Which of 12 crystals that contain nitrogen has a density of states near the Fermi level of 0.471 states/eV per atom, within 0.010 states/eV per atom? We answer this by calculating the density of states near the Fermi level with optB88-vdW in Quantum ESPRESSO, one candidate after the other. The crystal structures were relaxed beforehand with PBE, a different method from the one used for these values. We already have the mean atomic mass for all candidates, as listed here.

| candidate | mean atomic mass (u) |
|---|---|
| ZrHfCN (P3m1) | 73.93 |
| NbN (NiAs type) | 53.46 |
| MoN (NiAs type) | 54.98 |
| ZrMoN2 (R-3m) | 53.80 |
| GaInAsN (R3m) | 68.37 |
| ZrHfN2 (P4/nmm) | 74.43 |
| ZrN (NiAs type) | 52.62 |
| TaN (NiAs type) | 97.48 |
| TiN (rock salt) | 30.94 |
| Hf2CN (P4/mmm) | 95.75 |
| Zr2Hf3N5 (R-3m) | 78.80 |
| Ti4VCN4 (R3m) | 31.04 |

The search is guided by a trend seen in earlier results for crystals that contain nitrogen. Those with a higher mean atomic mass mostly have a lower density of states near the Fermi level.

The first candidate is Zr2Hf3N5, and its density of states near the Fermi level comes out as 0.337 states/eV per atom. The result is below the target. We move to a crystal with a lower mean atomic mass, GaInAsN at 68.37 u, and obtain 0.301 states/eV per atom. The result for GaInAsN moved away from the target, against the rule of thumb, so the mean atomic mass is not all that counts. The search goes on. Since the value is too low, we pick ZrN, whose mean atomic mass is lower at 52.62 u. The calculation gives 0.317 states/eV per atom. That is too low, so the next candidate has a lower mean atomic mass: Ti4VCN4, with 31.04 u. It gives 0.474 states/eV per atom. This crystal therefore meets the target of 0.471 states/eV per atom, and the search is complete after four runs.